Question: for which biaxial strain in the (0001) plane is the density of Si2Ge5C (P3m1) equal to 4.426 g/cm³, within 0.007 g/cm³? I settle it with calculations at the PET-OMat-S level in UPET. Runs are only possible at -1, -0.5, 0, +0.5 and +1 %.

At 0 % I obtain 4.500 g/cm³. +1 % is the next setting I try, because the value is too high and stretching a crystal usually lowers its density. It yields 4.427 g/cm³. With this I have met the target of 4.426 g/cm³ after two runs.